The ionisation energy of films with (010) faces that contain hydrogen and the search for a wanted value

This section follows a search among 8 films with (010) faces that contain hydrogen for an ionisation energy of 7.0 eV, within 0.2 eV, in which the candidates are calculated one at a time with HSE06@PBE in GPAW. The crystal structures used here had been relaxed beforehand with PBEsol.

For each of the candidates, the band gap has been determined in previous calculations. The values are as follows.

```
candidate          crystal structure                              film  band gap (eV)
NaHO(010)                     P2_1/m                             6.7 Å            4.3
Si2Ge2H(010)                       –  13 Å, H-capped, H at the surface            1.0
AlHO2(010)                      Pnma                             5.7 Å            6.2
LiHC2O2(010)                     P-1                             4.7 Å            4.3
AlH3(010)                       Pnnm                            11.0 Å            4.0
Zr3Si3H2N6F4(010)                  –             7 Å, H at the surface            4.0
Si3GeH(010)                        –  13 Å, H-capped, H at the surface            1.1
GaHO2(010)                      Pnma                             4.5 Å            4.6
```

In earlier results for films with (010) faces that contain hydrogen, the band gap and the ionisation energy have mostly risen together, so that a larger band gap points to a higher ionisation energy. This serves as a guide for the search.

The search starts with Si2Ge2H(010), and the result is 4.7 eV.

Since the result falls short of the target, we turn to a larger band gap and take AlH3(010), with 4.0 eV, which gives 7.0 eV.

The value lies within the tolerance, so this is the crystal the search was meant to find.